The lattice parameter c of HfZn3Ga3 (R-3m) should come to 13.819 Å, within 0.020 Å. The question is which share of Ga replaced by Al achieves this. Runs with SevenNet-0 in SevenNet are used to find out. Only 0, 33.3, 66.7 and 100 % can be used. Other settings are not available for runs.

A first calculation at 33.3 % gives 14.125 Å.

That is too high. The direction is not yet known. A second run goes at 100 %. It gives 13.816 Å.

This lies within the tolerance. The search took two runs.